The question was at which thickness of a film with (100) faces the electron affinity of KLi2PS4 (I-42m) came to 3.42 eV, within 0.02 eV. This was answered by PBE calculations in VASP 6.6.1. We could run the calculations at 6.5, 9.8, 13 and 16.3 Å, and at no other settings.

A first calculation at 6.5 Å gave 2.89 eV.

The first run had used a setting at one end of the range, and its result was too low. Only settings on one side were left, so 9.8 Å came next. It gave 3.21 eV.

Still short of the target after a step in the right direction, so the setting was moved on to 13 Å. Result: 3.35 eV.

Right direction, too short a step. Continued to 16.3 Å: 3.41 eV.

The search ended here, since the result was inside the tolerance. Total: four runs.